Using the unnamed code with PBEsol, we calculate the volume per atom of 12 crystals of space group P1 one at a time, until one reaches 13.7 Å³ within 0.8 Å³.

The table below lists the mean atomic mass of each candidate, which is already known.

\begin{tabular}{lr}
\hline
candidate & mean atomic mass (u) \\
\hline
TaSbO5 & 54.67 \\
Al2Ga3InAs2N4 & 48.65 \\
LaYSiGeO7 & 40.05 \\
Zn6Te2Se3S & 76.37 \\
Ge2BiSbTe5 & 123.78 \\
Si2GeN4 & 26.40 \\
Li2ZnGeTe2Se2 & 70.63 \\
AlAgSiTe3Se & 89.24 \\
MgGa2TeSe3 & 75.47 \\
In4B2As3P3 & 66.55 \\
MgZnCd2Te3Se & 97.03 \\
Mg3ZnSi4N8 & 22.67 \\
\hline
\end{tabular}

Earlier results for crystals of space group P1 show that those with a higher mean atomic mass mostly have a larger volume per atom. This guides the choice of candidates.

For Ge2BiSbTe5, the first candidate, the result is 30.7 Å³.

The value lies above the target. Next is TaSbO5, whose mean atomic mass of 54.67 u is lower, and it gives 13.8 Å³.

The search is therefore over: this crystal meets 13.7 Å³.